**Which of the sheets that contain bismuth has the wanted interlayer binding energy**

Here's a search through 8 sheets that contain bismuth for an interlayer binding energy of 0.1759 J/m² (tolerance 0.0050 J/m²). Each interlayer binding energy is an r2SCAN+D3(BJ) calculation in VASP, done one candidate at a time.

For each candidate, the layer spacing is already available from earlier calculations:

```
candidate                     form  layer spacing (Å)
Bi2TeSe2   turned 180°, Se over Se            11.0090
Bi2Te2S        parallel, Te over S            10.1860
BiSbTeSe2     parallel, Se over Se            10.8876
Bi2Te2Se   turned 180°, Te over Se            11.2523
BiSbTe2Se  turned 180°, Te over Sb            10.3202
BiSbSe3    turned 180°, Se over Sb             9.8081
Bi2S3          parallel, S over Bi             9.5020
BiSbTe2S       parallel, Te over S            11.0069
```

For sheets that contain bismuth, earlier results suggest that those with a larger layer spacing mostly have a lower interlayer binding energy. That helps narrow down which candidate to try.

The first candidate is BiSbTe2S, and its interlayer binding energy comes out at 0.1827 J/m². That's too high, so next is a crystal with a larger layer spacing: Bi2TeSe2, at 11.0090 Å. It gives 0.1723 J/m². This crystal fits 0.1759 J/m², which means the search is over after two runs.